# Search for the biaxial strain in the (11-20) plane that gives LaLuAl2O6 (P-3m1) a target minimum direct gap

Sought: the biaxial strain in the (11-20) plane at which the minimum direct gap of LaLuAl2O6 (P-3m1) reaches 3.718 eV, within 0.004 eV. This is answered by calculations with PBE+D3(BJ) in VASP 6.6.1. Relaxation of the structures was done earlier, with r2SCAN, a different method. Runs are restricted to the settings 0, +0.75, +1.5 and +2.25 %.

First, 0 % is tried, giving 3.743 eV.

The result from the first run, made at one end of the settings, is too high. The search is thus confined to one side, and +1.5 % follows. The value obtained is 3.687 eV.

A linear estimate from the last two runs puts the target near +0.67 %. The closest setting available is +0.75 %, which gives 3.717 eV.

This result lies within the tolerance, so no further runs are needed. Total: three runs.